This experiment searches 12 crystals that contain palladium for a longitudinal speed of sound of 4.39 km/s, with a tolerance of 0.03 km/s. The longitudinal speed of sound of each candidate is obtained separately with EAM in LAMMPS.

The table below lists the volume per atom of each candidate, taken from earlier calculations.

| candidate | volume per atom (Å³) |
|---|---|
| Pd5Mo (P-62m) | 15.353 |
| Ag2Pd7 (P-31m) | 15.136 |
| Co3Ni2Pd5 (P3m1) | 13.166 |
| Ag3Pd (Cu3Au type) | 16.342 |
| ZrCu2Pd (P4/mmm) | 14.912 |
| Co3Ni2Pd (P3m1) | 11.836 |
| FeCoPd (P3m1) | 12.695 |
| Ta8Pd (I4/mmm) | 17.944 |
| Ni3Pd (C2/m) | 12.016 |
| CoNiPd (P3m1) | 12.551 |
| Fe2CoNiPd2 (Amm2) | 12.679 |
| Fe2Ni2PdPt3 (Pmmm) | 12.790 |

Within crystals that contain palladium, the volume per atom and the longitudinal speed of sound have so far tended to move in opposite directions, those with a larger volume per atom mostly having a lower longitudinal speed of sound. This informs the selection. First to be calculated is Co3Ni2Pd5, with 4.81 km/s. Too high. Moving to a larger volume per atom, the search takes Ag2Pd7, whose volume per atom is 15.136 Å³, and obtains 4.41 km/s. This is the crystal that was sought, and the search ends.